Target: minimum direct gap equal to 0.933 eV within 0.030 eV, among 9 crystals that contain selenium. Method optB88-vdW, code Quantum ESPRESSO, one candidate per run. Before these calculations, all crystal structures were relaxed with rev-vdW-DF2. Candidates with their known mean atomic mass:

```
candidate,structure,mean atomic mass (u)
Ge2SeS,Pmn2_1,64.07
Ge2SeS,Pmc2_1,64.07
WMoTe3Se,P-3m1,123.59
Pb2SeS,P4/nmm,131.36
ScGe2SbSe5,P3m1,78.54
Hf2PtSe4S2,P3m1,103.56
GeBiSbSe4,R3m,102.75
MoTeSe,P-6m2,100.84
GeSe,Pnma,75.80
```

Among crystals that contain selenium, a higher mean atomic mass has mostly gone with a smaller minimum direct gap in earlier results, so the search uses that.

First candidate: Ge2SeS (Pmn2_1), with a minimum direct gap of 1.128 eV.

Above target, so the next candidate has a higher mean atomic mass: ScGe2SbSe5 at 78.54 u. It gives 0.687 eV.

A straight line through the last two results puts the target at a mean atomic mass of about 70.47 u. The closest remaining candidate is GeSe (75.80 u), which gives 0.937 eV.

This crystal meets the target within the tolerance. Total: three runs.